At which strain along [100] under uniaxial stress does the density of MoSi2 (I4/mmm) equal 6.26 g/cm³, within 0.01 g/cm³? Calculations with PBE+D2 in Quantum ESPRESSO settle it. Settings are fixed in advance. They are 0, +0.75, +1.5 and +2.25 %, and runs are possible at these only.

The opening run uses 0 %. It yields 6.35 g/cm³. So far the result is too high. Since stretching a crystal usually lowers its density, the search moves to +0.75 %. That run gives 6.32 g/cm³. A straight line through the last two runs reaches the target at about +2.25 %. The nearest available setting is +2.25 %. It gives 6.26 g/cm³. The result meets the target of 6.26 g/cm³ within the tolerance. The search stops after three runs.